I need the pressure at which MgZrTiO5 (Cmc2_1) has a minimum direct gap of 3.91 eV, with a tolerance of 0.01 eV. To find it I ran r2SCAN calculations in the unnamed code at several settings. I can run the calculation at 0, 2, 4 and 8 GPa and at no other setting.

At 0 GPa the result is 3.82 eV. I began at one end of the available settings. The value was too low, so the only settings left to try were on one side, and I continued with 2 GPa. It gave 3.84 eV. A straight line through the last two runs reaches the target at about 9.0 GPa. The nearest available setting is 8 GPa, which gives 3.91 eV. The result is within tolerance of the target, so no further runs are needed. Total: three runs.